## On the biaxial strain in its plane required for a given band gap in Hg6TeSe2S3 (single layer)

The question addressed here is what biaxial strain in its plane gives Hg6TeSe2S3 (single layer) a band gap of 1.057 eV, allowing a deviation of 0.006 eV. It is answered by calculations with HSE06@PBE in GPAW. Before these calculations, all structures were relaxed with r2SCAN. Runs can be carried out at 0, +0.8, +1.6 and +2.4 % and at no other settings.

The search begins at 0 %, where the result is 0.945 eV. The value from the first run, taken at an end of the range, was too low. Since the search cannot go further in that direction, it proceeds to +0.8 %, where the value is 0.986 eV. A straight line through the last two runs reaches the target at about +2.19 %. The nearest available setting, +2.4 %, gives 1.058 eV. This result is close enough to the target, within the stated tolerance, and the search ends at this point.